The biaxial strain in the (110) plane required for a target band gap in ZnSiAs2 (I-42d)

We sought the biaxial strain in the (110) plane at which the band gap of ZnSiAs2 (I-42d) reaches 1.545 eV within 0.040 eV, using GLLB-SC calculations in GPAW 26.7.0. Structural relaxation had been carried out beforehand using HSE06. Calculations are available only at the following settings: -3.6, -2.4, -1.2 and 0 %.

We began at 0 %, which yields 2.002 eV. A value above the target at the limiting setting restricted the search to the settings on the opposite side. Accordingly, -2.4 % was chosen for the second run, and it gave 1.530 eV. This lies within the tolerance of the target value, and the search therefore stops here.